For TiWO5 (Amm2), the mean nearest-neighbour distance is to be brought to 1.883 Å, within 0.001 Å, by choosing the biaxial strain in the (010) plane. Calculations with r2SCAN in the unnamed plane-wave code at different settings settle the question. Calculations are available only at -1.2, 0, +1.2 and +2.4 %, so the answer has to be chosen from among these settings.

We begin at 0 % and obtain 1.875 Å. The result up to now is too low. It is known that stretching a crystal usually moves its atoms apart, so the setting should be changed in that sense, and we therefore try +2.4 %, obtaining 1.891 Å. Drawing a straight line through the last two results, we expect the target near +1.2 %. We therefore run at +1.2 %, the closest available setting, and obtain 1.883 Å. This meets the target of 1.883 Å within the tolerance, which ends the search.